## Finding a crystal with a given shear modulus among crystals of three elements

The task is to find which of 12 crystals of three elements has a shear modulus of 4 GPa, give or take 1 GPa. Each candidate is calculated in turn with SevenNet-0, using SevenNet 0.13.0. The table below gives the volume per atom for each candidate, taken from earlier calculations.

| candidate | structure | volume per atom (Å³) |
|---|---|---|
| TaIrO4 | Pmn2_1 | 11.7 |
| ZrHf3Mn8 | P3m1 | 14.2 |
| LuTaS4 | P-4m2 | 20.0 |
| Zn3CdS4 | P-43m | 21.6 |
| Mg5SnO6 | Cm | 13.4 |
| Ca3MgTe8 | R-3 | 34.6 |
| Al2AsP | P-4m2 | 22.1 |
| Mg5HgO6 | P-6m2 | 12.7 |
| Al2SbAs | R3m | 26.6 |
| Ni2Pt3Ru | C2/m | 13.8 |
| HfTi2N3 | R32 | 10.6 |
| AlCoNi | P3m1 | 11.8 |

Previous results for crystals of three elements point to a pattern. Those with a larger volume per atom tend to have a lower shear modulus, and this pattern steers the search.

The calculation for TaIrO4, the first candidate, gives 53 GPa. To bring the value down toward the target, we take Al2AsP, with a larger volume per atom of 22.1 Å³. Its result is 36 GPa. The last result lies above the target, which calls for a larger volume per atom. The candidate Al2SbAs, at 26.6 Å³, yields 22 GPa. Following a straight line through the latest pair of results gives a volume per atom of about 32.4 Å³. At 34.6 Å³, Ca3MgTe8 is the closest candidate left, and it gives 4 GPa. That result lies within the tolerance, which makes this crystal the one being sought. The search ends after four runs.